Picking out one of the crystals of three elements with a given Debye temperature

The task is to find, among 8 crystals of three elements, a crystal with a Debye temperature of 181.05 K, to within 10.00 K, calculating one candidate at a time with revPBE+D3 in SIESTA 5.4.2. For every candidate the mean atomic mass is already known, and here it is:

```
candidate  structure  mean atomic mass (u)
Na9SbP2         Immm                  32.6
Cd3SeS2         Imm2                  80.1
Sr2CaO3        P-3m1                  43.9
Zn2CdTe3      C222_1                 104.3
GaIn2Sb3       I-4m2                 110.8
MgSiAs2        I-42d                  50.6
GaIn2As3       I-4m2                  87.4
MgSiN2         I-42d                  20.1
```

What guides the choice is a trend in earlier results for crystals of three elements: where the mean atomic mass is higher, the Debye temperature is mostly lower. Beginning with Sr2CaO3, we get a Debye temperature of 486.07 K. The value lies above the target. A crystal with a higher mean atomic mass should help, so GaIn2As3 (87.4 u) is next, giving 253.50 K. A straight line through the last two results puts the target at a mean atomic mass of about 101.0 u. Among the candidates left, Zn2CdTe3 comes nearest with 104.3 u, and it gives 179.70 K. This is the one we wanted, and the search ends after three runs.